The aim here is to find the pressure at which GaInP2 (P3m1) has a lattice parameter c of 6.5304 Å, to within 0.0020 Å. The runs were done with LDA in CP2K 2026.2. Calculations are available only at the following settings: 0, 0.5, 1 and 1.5 GPa.

The first run, at 1 GPa, gives 6.5350 Å. The value so far is too high. Since pressure usually shortens the lattice parameters, the next setting to try is 1.5 GPa, which gives 6.5235 Å. Here the available settings are simply too coarse. The target of 6.5304 Å falls between neighbouring settings 1 GPa and 1.5 GPa, and neither result is within the tolerance. Interpolating in a straight line gives about 1.20 GPa. The closest actual result is 6.5350 Å, for 1 GPa.